We vary the share of Pd replaced by Pt for FePd3 (Pmmm). The goal is a volume per atom of 14.68 Å³, within 0.03 Å³. The calculations use SevenNet-l3i5 in SevenNet. The runs are limited to 0, 33.3, 50, 83.3 and 100 %.

A first run at 83.3 % gives 14.82 Å³. Too high so far. A single run cannot show the direction. We therefore try 33.3 %, which gives 14.56 Å³. A straight line through the last two runs reaches the target at about 56 %. The nearest available setting is 50 %. It gives 14.68 Å³. This value is close enough to the target. No further runs are needed.

All runs just described are gathered in the table below. Read it from top to bottom to follow the order of the work.

| share replaced (%) | volume per atom (Å³) |
|---|---|
| 83.3 | 14.82 |
| 33.3 | 14.56 |
| 50 | 14.68 |